Calculations with PBE in FLEUR, performed for one candidate at a time, were used to find which of 11 crystals of space group P-4m2 has a band gap of 2.9 eV, within 0.1 eV. Structural relaxation had been carried out beforehand with r2SCAN. Known values of the mean atomic mass for all candidates are given in the following table.

```
candidate  mean atomic mass (u)
Ge3C                       57.5
LaNbO4                     49.3
YNbO4                      41.0
Ta5NbSb2                  155.1
GePb2C                    124.8
HfSnC2                     80.3
SiGe3                      61.5
GaAlN2                     31.2
ScNbO4                     33.6
HfMoC2                     74.6
NbPt2Mo5                  120.4
```

Guided by earlier results for crystals of space group P-4m2, candidates were chosen on the basis that a higher mean atomic mass mostly goes with a smaller band gap among them. Starting with HfSnC2, we obtain a band gap of 0.6 eV. With the value below the target, we turned to GaAlN2, whose mean atomic mass is lower at 31.2 u, giving 2.9 eV. Accordingly, this is the crystal being sought, found after two runs.